I want the biaxial strain in the (001) plane that brings the band gap of Sr3HfTiO7 (I4mm) to 1.81 eV, within 0.01 eV, and I find it through LDA calculations in VASP 6.6.1. I took the structures from an earlier relaxation with r2SCAN. Only the following settings can be used for a run: -2.4, -1.2, 0, +1.2 and +2.4 %.

I start at 0 %, which gives 1.78 eV. That is too low, and one run does not tell me which way to go, so I make a second run at -2.4 %. It gives 1.92 eV.

The results at -2.4 % and 0 % bracket the target. A run at -1.2 %, in between, gives 1.85 eV. Neither -1.2 % nor 0 % is close enough, although the target of 1.81 eV lies between their results and no setting sits between them. The better of the two is 0 % at 1.78 eV. Drawing a straight line between the two results, I estimate about -0.5 %.